This search goes through 11 crystals that contain arsenic to find one with a density of 4.26 g/cm³ within 0.09 g/cm³. The calculations use rVV10 in Quantum ESPRESSO 7.5, one crystal at a time. The mean atomic mass of each candidate is already known and is listed in the following table.

| candidate | structure | mean atomic mass (u) |
|---|---|---|
| In2AsP | P-4m2 | 84 |
| AsP3 | Cm | 42 |
| AlAs | wurtzite | 51 |
| GaAsP2Se6 | R3 | 68 |
| AlAsO4 | I-4 | 28 |
| AlBAs2 | P-3m1 | 47 |
| GaAsP2Te6 | R3 | 97 |
| InAs | zinc blende | 95 |
| B3AsN2 | P6_3/mmc | 23 |
| PbAs2Te2Se2 | R-3m | 110 |
| B3As | Cm | 27 |

The choice of candidates is guided by earlier results for crystals that contain arsenic, in which a higher mean atomic mass mostly came with a higher density.

A first calculation, for AsP3, yields 3.26 g/cm³. This is too low, so a crystal with a higher mean atomic mass is next: GaAsP2Se6, whose mean atomic mass is 68 u. It gives 4.32 g/cm³. This crystal is the one sought, and the search ends with two runs in total.